# Locating a crystal with a chosen density among crystals that contain scandium

This protocol describes a search through 11 crystals that contain scandium for a density of 4.93 g/cm³, within 0.10 g/cm³. The candidates are calculated one by one with VASP 6.6.1 at the PBE level.

Before the search, the mean atomic mass of each candidate is available. The values are these:

| candidate | structure | mean atomic mass (u) |
|---|---|---|
| ScAlO3 | R-3c | 24.0 |
| Y2Sc3N5 | Immm | 38.3 |
| ScTaInC | P-3m1 | 88.2 |
| Sc2AlP3 | Immm | 35.0 |
| Y2Sc3N5 | C2/m | 38.3 |
| YSc2In2N5 | C2/m | 47.8 |
| Y2ScBN4 | Pmm2 | 36.2 |
| ScCoRh | Imma | 68.9 |
| ScSb3Te3Se3 | Cm | 103.0 |
| YScAlN3 | C2/c | 33.8 |
| Sc2CdO4 | spinel | 38.0 |

To guide the choice, we rely on a trend seen in earlier results for crystals that contain scandium: where the mean atomic mass is higher, the density is mostly higher as well. We start with Sc2AlP3 and obtain a density of 3.21 g/cm³. Too low. The next candidate should have a higher mean atomic mass, so we take ScCoRh, whose mean atomic mass is 68.9 u. Result: 7.63 g/cm³. Linear estimate from the last two points: a mean atomic mass of about 48.2 u. The closest remaining candidate is YSc2In2N5, at 47.8 u, and it yields 6.21 g/cm³. The result is above the target. We therefore choose a candidate with a lower mean atomic mass, namely Sc2CdO4 (38.0 u), and obtain 4.71 g/cm³. The result is below the target. We therefore choose a candidate with a higher mean atomic mass, namely Y2Sc3N5 (Immm) (38.3 u), and obtain 4.94 g/cm³. The search is complete: this is the crystal we were after, found after five runs.